Among 12 crystals of four elements, we seek a crystal whose volume per atom equals 12.901 Å³ to within 0.800 Å³. Candidates are calculated one after the other with PBEsol, using VASP. The candidates are listed below with their mean atomic mass, which is known beforehand.

| candidate | mean atomic mass (u) |
|---|---|
| BaNbFe2O6 (R3) | 43.8 |
| ZrTiGe2O6 (Fm-3m) | 38.0 |
| Cd6TeSe3S2 (P3m1) | 91.9 |
| InCdAsTe (R3m) | 107.4 |
| Mn2NiCuSb2 (P-4m2) | 79.3 |
| FeNiW2O8 (P2) | 50.9 |
| ScGaBi2O6 (R3) | 62.9 |
| LaSc2S4Br (P4/mmm) | 54.6 |
| TlBiTeSe (R3m) | 155.0 |
| CaTi2PbO6 (Amm2) | 43.9 |
| RbNaH2O2 (Pm) | 23.7 |
| TiNbAl4Ni2 (Pmm2) | 45.8 |

In earlier results for crystals of four elements, the mean atomic mass and the volume per atom mostly rise together, a higher mean atomic mass corresponding to a larger volume per atom. This trend directs the search. The search begins with TiNbAl4Ni2. Its volume per atom is 14.209 Å³. Since the value is too high, the search moves to a lower mean atomic mass and takes ZrTiGe2O6 (38.0 u), which yields 12.441 Å³. This is the crystal that was looked for, and the search stops here.